For ZnS (zinc blende), the share of S replaced by Te giving a volume per atom of 19.470 Å³ (within 0.400 Å³) is determined by a series of r2SCAN+rVV10 runs in VASP 6.6.1. Calculations are available for 0, 25, 50, 75 and 100 % only.

The first calculation, at 25 %, results in 21.413 Å³. The value is too high. Since one run does not show which way to go, a second run is made at 0 %, giving 19.371 Å³. With this, the tolerance is satisfied. In total, two runs were made. For exactly 19.470 Å³, interpolation between the runs suggests a setting of about 1.2 %.